Effect of pressure on the volume per atom of ScAlO3 (R3c)

The aim is to find the pressure at which the volume per atom of ScAlO3 (R3c) reaches 9.8 Å³, within 0.1 Å³. This is determined by calculations with PET-OMAD-S in UPET. Runs are restricted to the settings 0, 2.5, 5 and 7.5 GPa.

A first calculation at 5 GPa gives a value of 9.5 Å³. At this stage the result was too low. It is known that pressure lowers the volume per atom. Accordingly, the search moved to 0 GPa, where the calculated value was 9.8 Å³. The run at 0 GPa gives 9.8 Å³, which meets the target. In total, two runs were made.